# Tuning the Fermi velocity of LaH2 (fluorite) by biaxial strain in the (001) plane

The biaxial strain in the (001) plane that brings the Fermi velocity of LaH2 (fluorite) to 5.118 ×10⁵ m/s ± 0.007 ×10⁵ m/s is sought, using PBE in SIESTA. Runs are possible only at 0, +1, +2 and +3 %.

At +1 %, the result is 5.164 ×10⁵ m/s. The result exceeds the target. A second run at +3 %, to find the direction, gives 5.063 ×10⁵ m/s.

From a straight line through the last two points, the target lies near +1.9 %. At +2 %, the nearest setting, the result is 5.120 ×10⁵ m/s. That meets the target within the tolerance. The search stops here after three runs.